Search among crystals that contain cobalt for a given Debye temperature

Of 10 crystals that contain cobalt, one with a Debye temperature of 254 K, within 7 K, is sought. Each candidate is calculated in turn with SevenNet-0 in SevenNet. The table lists the volume per atom of each candidate as obtained in earlier calculations.

| candidate | structure | volume per atom (Å³) |
|---|---|---|
| CoNiW2 | Pmmm | 13.297 |
| CoRuSiGe | Pmn2_1 | 13.480 |
| MnCoNi5Ir | Pmmm | 11.511 |
| NbMnAlCo | F-43m | 13.389 |
| Co3Ru | Cmc2_1 | 11.566 |
| Co2Au | I4/mmm | 13.516 |
| CoCu | R-3m | 11.426 |
| MgCoTe4 | P2_1/c | 24.817 |
| VFeCoNi | Pmmm | 11.268 |
| Hf2CoCu | P4/mmm | 16.165 |

Among crystals that contain cobalt, a larger volume per atom has mostly gone with a lower Debye temperature in earlier results. The choice of candidate follows this trend. Run 1, Hf2CoCu: 176 K. Since the last result is too low, the next candidate has a smaller volume per atom: Co3Ru, at 11.566 Å³, giving 333 K. A straight line through the last two results puts the target at a volume per atom of about 13.880 Å³. Nearest among those left: Co2Au (13.516 Å³), which gives 263 K. No crystal found. The volume per atom sought lies between 13.516 Å³ and 16.165 Å³, as follows from the results so far and the rule guiding the search. None of the remaining untried candidates has a volume per atom there. Closest value: 263 K, for Co2Au.